### Adjusting biaxial strain in the (111) plane to reach a target in-plane stress in AlAs (zinc blende)

Calculations at the MS2 level in GPAW 26.7.0 are used here to find at which biaxial strain in the (111) plane the in-plane stress of AlAs (zinc blende) equals 1.554 GPa, within 0.300 GPa. For now, the runs are limited to the settings -2, -1, +1 and +2 %.

The search begins at -2 %, which gives -3.681 GPa.

At present the value is too low. Physics tells us that more stretching needs more tensile stress, so -1 % comes next. Its result is -1.784 GPa.

Following a linear estimate from the last two results, the target lies near +0.8 %, so the next run is at +1 %. It gives 1.683 GPa.

That is close enough to 1.554 GPa, and the search stops after three runs.